### Choosing from films with (11-20) faces on the basis of electron affinity

Which of 11 films with (11-20) faces has an electron affinity of 3.0 eV, within 0.1 eV? The electron affinity is calculated for one candidate at a time with LDA in CP2K. The crystal structures had previously been relaxed with PBE.

The band gap of each candidate is known from earlier calculations and is listed below.

```json
[
  {"candidate": "Al2CS(11-20)", "crystal structure": "R3m", "film": "3.5 Å", "band gap (eV)": 1.949},
  {"candidate": "SiSn(11-20)", "crystal structure": "P3m1", "film": "6.4 Å, H-capped", "band gap (eV)": 1.257},
  {"candidate": "MgZnCdO3(11-20)", "crystal structure": "P3m1", "film": "6.3 Å", "band gap (eV)": 0.882},
  {"candidate": "Al4GaAs5(11-20)", "crystal structure": "R3m", "film": "4.1 Å", "band gap (eV)": 1.846},
  {"candidate": "Y2O3(11-20)", "crystal structure": "P-3m1", "film": "7.3 Å", "band gap (eV)": 2.764},
  {"candidate": "YAlN2(11-20)", "crystal structure": "R3m", "film": "3.4 Å", "band gap (eV)": 1.329},
  {"candidate": "K2Pb2SbP(11-20)", "crystal structure": "P3m1", "film": "4.4 Å", "band gap (eV)": 0.781},
  {"candidate": "Al4GaSb2As3(11-20)", "crystal structure": "R3m", "film": "8.4 Å", "band gap (eV)": 0.904},
  {"candidate": "ScZnInO4(11-20)", "crystal structure": "R3m", "film": "8.6 Å", "band gap (eV)": 1.621},
  {"candidate": "Al2SbP(11-20)", "crystal structure": "R3m", "film": "8.3 Å", "band gap (eV)": 0.929},
  {"candidate": "ZnCd2Hg2Te5(11-20)", "crystal structure": "R3m", "film": "9.3 Å", "band gap (eV)": 1.058}
]
```

For films with (11-20) faces, earlier calculations indicate that the electron affinity is mostly smaller where the band gap is larger. The selection of candidates follows this trend.

For ZnCd2Hg2Te5(11-20), the first candidate, the electron affinity comes out at 4.3 eV.

The value lies above the target, so Al4GaAs5(11-20), whose band gap of 1.846 eV is larger, is calculated next, giving 3.8 eV.

With the result above the target, Y2O3(11-20) follows, having a band gap of 2.764 eV, which is larger. Its result is 2.0 eV.

With the result below the target, Al2CS(11-20) follows, having a band gap of 1.949 eV, which is smaller. Its result is 3.0 eV.

As the value meets the target of 3.0 eV within the tolerance, the search ends with this crystal.